## Adjusting thickness of a film with (11-20) faces to reach a specified band gap in AlH3 (R-3c)

The aim is to find the thickness of a film with (11-20) faces at which AlH3 (R-3c) has a band gap of 1.715 eV, within 0.070 eV. Each run is a PBE calculation in Quantum ESPRESSO. Calculations are limited to 4.5, 6.7, 9 and 11.2 Å.

Run 1, at 9 Å: 1.926 eV. This is above the target. One run does not show which way to go, so a second run is made at 11.2 Å. It gives 1.683 eV. This is within the tolerance, and the search ends after two runs.